This search looks for the share of W replaced by Mo that brings the density of HfWN2 (P-6) to 11.9 g/cm³ within 0.2 g/cm³. All runs use MACE-MPA-0 in MACE. Runs are possible at 0, 33.3, 66.7 and 100 % only, so the answer has to be one of these settings.

The first run, at 100 %, gives 10.9 g/cm³.

With the first setting already at the limit of the range and its result too low, every remaining candidate lies on one side. Next in line is 33.3 %, with a result of 13.0 g/cm³.

Linear estimation from the last two runs gives about 68 %. At 66.7 %, the closest setting available, the result is 11.9 g/cm³.

That result lies close enough to 11.9 g/cm³, so no further run is needed.